The question is at which biaxial strain in the (001) plane the volume per atom of Sr3HfRuO7 (I4mm) equals 14.1 Å³, to within 0.1 Å³. It is answered by MACE-MPA-0 calculations carried out in MACE. Runs are available only at the following settings: -0.8, 0, +0.8 and +1.6 %.

The initial calculation at +0.8 % yields 14.4 Å³.
As stretching a crystal usually gives it more volume, a value that is too high indicates on which side to continue. The next run uses 0 % and yields 14.3 Å³.
The change was in the right direction but too small. Continuing to -0.8 % gives 14.1 Å³.
This meets the target within the tolerance, which concludes the search.